**Crystals that contain selenium: search for a crystal with the required effective electron mass**

The objective was an effective electron mass of 0.053 mₑ, within 0.010 mₑ, from one of 10 crystals that contain selenium. Candidates were calculated one after another in CP2K 2026.2 with PBE+D3(BJ). Earlier calculations had given the following values of minimum direct gap for the candidates.

| candidate | structure | minimum direct gap (eV) |
|---|---|---|
| Na4SrSe2F2 | P4/mmm | 1.446 |
| Zn5Te2Se3 | Imm2 | 0.812 |
| MgZn2CdSe4 | Cm | 1.186 |
| Ag2SnPbSe4 | I-4 | 1.042 |
| ZnCdSe2 | P3m1 | 0.658 |
| CdCu2SiSe4 | I-4 | 0.377 |
| Cd2TeSe | P-4m2 | 0.458 |
| GaCu2BSe4 | I-4 | 0.864 |
| MgPb5Te3Se3 | P3m1 | 1.073 |
| Ga2TeSe | Cm | 0.663 |

For crystals that contain selenium, earlier results indicated that the effective electron mass was mostly larger where the minimum direct gap was larger. The search made use of this.

1. A first calculation for Ga2TeSe returned 0.228 mₑ.
2. The value was above the target. Cd2TeSe followed, with a smaller minimum direct gap of 0.458 eV, and yielded 0.049 mₑ.

The result met the target of 0.053 mₑ within the tolerance, so this was the crystal being sought.